Out of 9 crystals that contain oxygen, we look for a crystal whose density comes to 4.257 g/cm³, allowing 0.100 g/cm³. Its density is computed candidate by candidate with PBE+U in SIESTA 5.4.2. For each candidate, the mean atomic mass is known in advance, as shown in the following table.

```
candidate,mean atomic mass (u)
CuPb2BrO2 (R-3m),98
Mn2P2O7 (C2/m),26
Nb2Pb3O8 (C2),72
TiRuO3 (R3c),39
Hf2TiPb3O9 (P3m1),78
ZrGeO3 (Amm2),42
ZnCO3 (R-3c),25
YVO4 (I4_1/a),34
Zr2SnPb3O9 (Amm2),71
```

The choice of candidates is guided by what earlier results show for crystals that contain oxygen, namely that those with a higher mean atomic mass mostly have a higher density.

Taking TiRuO3 first, we obtain 6.175 g/cm³. Because the last value is too high, the next candidate should have a lower mean atomic mass. ZnCO3, at 25 u, is chosen and yields 4.274 g/cm³. Because this result meets the target of 4.257 g/cm³ within the tolerance, this crystal is the one the search was after.